Candidates are drawn from 14 crystals of space group Amm2, and for each in turn the effective electron mass is calculated with PBEsol in VASP. The aim is a value of 0.16 mₑ, within 0.03 mₑ.

For each candidate, the band gap has already been calculated. The values are as follows.

| candidate | band gap (eV) |
|---|---|
| ZrHf3O8 | 4.3 |
| Sr3ZrHfSnO9 | 3.9 |
| Ba3Ti2SnO9 | 2.3 |
| CaZnCd2O4 | 0.5 |
| Mg3CdH5F3 | 2.6 |
| SrHf2PbS6 | 0.9 |
| Zr3SiO8 | 3.4 |
| LiBiS2 | 0.6 |
| Al3BP4 | 0.8 |
| Sc2Al3GaN6 | 1.5 |
| Al3InP4 | 1.3 |
| Mg3CdO4 | 1.7 |
| Al8Sb6AsP | 0.6 |
| Ag5PS4Cl2 | 1.4 |

For crystals of space group Amm2, earlier calculations indicate that the effective electron mass is mostly larger where the band gap is larger. The selection of candidates follows this trend.

ZrHf3O8 is taken first. Its effective electron mass is 0.85 mₑ. The value lies above the target, so Ag5PS4Cl2, whose band gap of 1.4 eV is smaller, is calculated next, giving 0.22 mₑ. A linear estimate from the last two results places the target near a band gap of 1.1 eV. The closest remaining candidate is Al3InP4, at 1.3 eV, which yields 0.33 mₑ. Al3InP4 does not follow the expected tendency: its result moves away from the target, so factors other than the band gap play a part. With the result above the target, Al8Sb6AsP follows, having a band gap of 0.6 eV, which is smaller. Its result is 0.18 mₑ. With the target of 0.16 mₑ met within the tolerance, the search ends here, after four runs, with this crystal.